We have 10 crystals that contain selenium and want one with a minimum direct gap of 3.9 eV, give or take 0.1 eV. Each candidate gets its own evGW0@r2SCAN calculation in VASP 6.6.1. Before these calculations, r2SCAN relaxes the crystal structures.

The following table gives the known mean atomic mass of each candidate.

| candidate | mean atomic mass (u) |
|---|---|
| MgGa2Se4 (I-42m) | 68.5 |
| ZnAg2SnSe3S (Cm) | 83.6 |
| MgSe (P4_2/mnm) | 51.6 |
| InCu2BSe4 (I-4) | 71.1 |
| MgAl2Se4 (I-42m) | 56.3 |
| BeCd2Se3 (P3m1) | 78.5 |
| Zn2CdSeS2 (P3m1) | 64.4 |
| LiInSe2 (I-42d) | 69.9 |
| GaCu2BSe4 (I-4) | 65.4 |
| MgIn2Se4 (I-42m) | 81.4 |

For crystals that contain selenium, earlier results link the two properties in opposite directions: where the mean atomic mass is higher, the minimum direct gap is mostly smaller. That pattern steers the search. For MgGa2Se4, the first candidate, the calculation returns 2.7 eV. The result falls short. The next candidate, MgAl2Se4, has a lower mean atomic mass of 56.3 u and yields 3.9 eV. This is the crystal the search is after, found after two runs.